### Locating the biaxial strain in the (001) plane at which VCoSi (half-Heusler) reaches a target volume per atom

Calculations with LDA in CP2K 2026.2 determine the biaxial strain in the (001) plane at which VCoSi (half-Heusler) has a volume per atom of 12.85 Å³, to within 0.02 Å³. Runs are available only at 0, +1, +2 and +3 %.

Starting at 0 %, the calculation gives 12.54 Å³. Current result: too low. Because stretching a crystal usually gives it more volume, the search moves to +1 %. Result: 12.69 Å³. The last two runs, joined by a straight line, put the target near +2.1 %. The run at +2 %, the closest setting available, gives 12.85 Å³. This is within tolerance. The search ends.